At what pressure does the lattice parameter c of SnO2 (rutile) reach 3.144 Å, to within 0.001 Å? Calculations with rigid-ion Morse in LAMMPS answer the question. Only certain settings are open to the calculations here, namely 0, 1.5, 3 and 6 GPa.

At 0 GPa, the starting point, the result is 3.169 Å. Because pressure usually shortens the lattice parameters, a value that is too high points towards 3 GPa. Running that setting yields 3.156 Å.

On a straight line through the last two points, the target falls at about 5.8 GPa. The closest setting we can use is 6 GPa, and it yields 3.145 Å. The result is within the tolerance, so the search finishes after three runs.